The question is at which biaxial strain in the (001) plane the volume per atom of TaRuSi (Ima2) reaches 14.57 Å³, within 0.02 Å³. Calculations with r2SCAN in VASP 6.6.1 answer it. The permitted settings are -1, 0, +1 and +2 %. Runs at other settings are not possible.

The search starts at +1 %. The value there is 14.71 Å³.

The result up to now is too high. The relevant fact is that stretching a crystal usually gives it more volume. This points toward -1 %. At -1 % the value is 14.40 Å³.

Drawing a straight line through the last two results gives about +0.1 %. The closest setting available is 0 %. It yields 14.56 Å³.

The tolerance is met. The search is complete after three runs.